We search for the biaxial strain in the (001) plane at which the density of CsAgF3 (I4/mcm) equals 5.614 g/cm³ within 0.009 g/cm³, using WC in GPAW 26.7.0. Runs can only be done at 0, +0.8, +1.6 and +2.4 %. Nothing in between is available.

Starting at 0 %, the calculation returns 5.730 g/cm³.

We know that stretching a crystal usually lowers its density. With the value so far too high, the next setting to try is +1.6 %. It gives 5.614 g/cm³. That is close enough to the target of 5.614 g/cm³, so the search stops here after two runs.